## Searching among crystals of space group P-3m1 for a given Fermi velocity

The question addressed here is which of 11 crystals of space group P-3m1 has a Fermi velocity of 9.6 ×10⁵ m/s, within 0.2 ×10⁵ m/s. The Fermi velocity is calculated with LDA in VASP 6.6.1 for one candidate at a time. Each candidate's mean atomic mass is available beforehand and is given in the following table.

| candidate | mean atomic mass (u) |
|---|---|
| LiVS2 | 31 |
| CoPd | 83 |
| W2Mo | 155 |
| CoAuSn2 | 123 |
| ZnPtSi2 | 79 |
| NiAuSn2 | 123 |
| ZrMoN2 | 54 |
| TiMoN2 | 43 |
| HfMoN2 | 76 |
| ZnPtSn2 | 124 |
| InCu3 | 76 |

For crystals of space group P-3m1, earlier results indicate that a higher mean atomic mass mostly comes with a higher Fermi velocity. This relation is used to direct the search.

The first crystal calculated is TiMoN2, which gives 3.7 ×10⁵ m/s.

Since this is too low, a crystal with a higher mean atomic mass is taken next: ZnPtSn2, with a mean atomic mass of 124 u, which gives 9.6 ×10⁵ m/s.

This crystal thus meets the target of 9.6 ×10⁵ m/s, which concludes the search.